Among 13 films that contain yttrium, the one with an ionisation energy of 4.930 eV, within 0.100 eV, was sought. The ionisation energy was calculated for one candidate at a time with PBE in CP2K 2026.2. Prior to these calculations, the structures were relaxed with PBEsol.

Earlier calculations have provided the band gap for each candidate. These values are given below.

```
candidate,crystal structure,film,band gap (eV)
Y2Sc3N5(010),Immm,7.0 Å,0.18
NaYSO(11-20),P3m1,6.4 Å,2.58
YGa3O6(0001),–,"9 Å, Y at the surface",1.66
Y2HfGeO7(010),Cm,4.6 Å,3.18
Y2TeO6(10-11),R-3,4.9 Å,2.81
LaY3O6(010),Cm,5.5 Å,2.48
YAgTe2(100),P-42_1m,10.4 Å,0.58
LaYO3(010),C2/m,3.8 Å,2.82
YScAl2N4(11-20),R-3m,7.8 Å,0.78
Y2ScInN4(11-20),R-3m,6.7 Å,1.05
YScN2(110),P4/mmm,4.7 Å,0.34
LaYV2O8(100),I-4m2,10.9 Å,2.78
YAlN2(11-20),P3m1,3.5 Å,1.87
```

In the search, use was made of the tendency, seen in earlier results for films that contain yttrium, of a larger band gap to go mostly with a higher ionisation energy.

A value of 3.391 eV was obtained for the first candidate, YScAl2N4(11-20).

A crystal with a larger band gap was needed after this low value, and YAlN2(11-20), at 1.87 eV, was calculated, giving 3.646 eV.

This result is too low, so a candidate with a larger band gap was taken next: LaYO3(010), with a band gap of 2.82 eV. It gave 4.196 eV.

Too low a result led to the choice of a crystal with a larger band gap, namely Y2HfGeO7(010) (3.18 eV), which yielded 4.911 eV.

Since the result corresponds to the target of 4.930 eV, this crystal was taken as the one sought.